For MgS (wurtzite), the biaxial strain in the (0001) plane is sought that gives a mean nearest-neighbour distance of 2.476 Å, with a tolerance of 0.001 Å. All runs use PBE in GPAW. Only the settings -1.6, -0.8, 0, +0.8 and +1.6 % are available for the calculations.

First setting: 0 %. Result: 2.463 Å. At this stage the result is too low, and stretching a crystal usually moves its atoms apart. Setting +1.6 % is therefore run next. It gives 2.476 Å. This meets the target of 2.476 Å within the tolerance, and the search stops here.